Question: which of 11 crystals that contain selenium has a minimum direct gap of 1.093 eV, within 0.060 eV? Minimum direct gap was calculated one candidate at a time with PBEsol in GPAW. Structures were not relaxed at this level but taken from a PBE relaxation.

The mean atomic mass of each candidate is already known:

```
candidate	structure	mean atomic mass (u)
MgZn2CdSe4	P-42m	72.92
Mg2Cd2HgSe5	P3m1	86.89
TaNbSe5	Cm	95.53
MgCdSe2	P3m1	73.66
Sc2GeTe2Se2	Imm2	82.24
RuSe2	Pnnm	86.34
Sc2SeO2	I4/mmm	40.18
MgBeSe2	P6_3mc	47.81
LuTa2BiSe8	Cm	114.80
K2ZrZnSe4	F-43m	68.84
CdPbSe2	R3m	119.39
```

In crystals that contain selenium, the mean atomic mass and minimum direct gap have mostly moved in opposite directions in earlier results: a higher mean atomic mass, a smaller minimum direct gap. That is used to pick the next candidate.

Sc2GeTe2Se2 first: 0.495 eV. Too low. Moving to a lower mean atomic mass, I ran K2ZrZnSe4 (mean atomic mass 68.84 u) and got 1.308 eV. From a straight-line estimate the target should lie at a mean atomic mass of about 72.38 u. Next is MgZn2CdSe4 (72.92 u), giving 1.117 eV. That is close enough to 1.093 eV to be within the tolerance, so this crystal is the one sought.